The shear strain between [110] and [001] at which GaN (zinc blende) attains a given band gap

For GaN (zinc blende), the aim is a band gap of 3.36 eV, within 0.01 eV, by adjusting the shear strain between [110] and [001]. Each run is calculated with DD-r2SCANH+SOC in the unnamed code. The geometries come from an earlier relaxation with r2SCAN. Calculations are available only at 0, +1.5, +3 and +4.5 %.

The first run, at +1.5 %, gives 3.42 eV. The value exceeds the target, and the way to go is not yet known. A run at +4.5 % gives 3.29 eV.

By a linear estimate from the last two runs, the target lies at about +2.9 %. The nearest setting, +3 %, yields 3.36 eV. This falls within the tolerance, which concludes the search.